The goal is to find, among 9 films that contain antimony, one with an electron affinity of 3.84 eV to within 0.02 eV. We compute the electron affinity candidate by candidate, using LAK in VASP 6.6.1. Just so it's clear where the structures come from, they had been relaxed with PBE beforehand, not with the method used for these values. The table below lists the band gap of each candidate, known from earlier calculations.

| candidate | crystal structure | film | band gap (eV) |
|---|---|---|---|
| B2SbAs(11-20) | P3m1 | 7.1 Å | 1.0 |
| Al2GaSb2As(11-20) | P3m1 | 4.3 Å | 1.8 |
| BiSb(11-20) | R3m | 9.0 Å | 0.2 |
| In5Sb3As2(100) | I-4m2 | 9.2 Å | 0.9 |
| Al3Ga3Bi2SbAs3(010) | Cm | 19.2 Å | 0.6 |
| CoSbS(001) | P2_13 | 8.8 Å | 0.5 |
| ZnSb(100) | Pbca | 9.4 Å | 1.1 |
| Ga3SbAs2(11-20) | P3m1 | 8.4 Å | 1.2 |
| AlSb(110) | zinc blende | 4.4 Å | 1.7 |

Here is what guides the choice: among films that contain antimony, a larger band gap mostly goes with a smaller electron affinity, going by earlier results.

The first candidate is AlSb(110), and it gives 3.58 eV. Below the target. Next is Ga3SbAs2(11-20), whose band gap is smaller at 1.2 eV, giving 3.79 eV. From a straight line through the last two results, we'd want a band gap around 1.1 eV. That points to ZnSb(100) (1.1 eV), with a result of 3.83 eV. This is the crystal that meets 3.84 eV, and we stop.